Calculations (PBEsol, the unnamed code) are used to find at which biaxial strain in the (10-10) plane the density of LaGa3Pd2 (P6/mmm) equals 8.417 g/cm³, to within 0.020 g/cm³. Only the settings -1.2, 0, +1.2 and +2.4 % are available for calculation.

The first run is made at 0 %. Result: 8.667 g/cm³. Result so far: too high. It is known that stretching a crystal usually lowers its density. Accordingly, +1.2 % was run next and gave 8.544 g/cm³. The last two runs, joined by a straight line, put the target near +2.4 %. At +2.4 %, the nearest available setting, 8.423 g/cm³ is obtained. This is within the tolerance, and the search ends.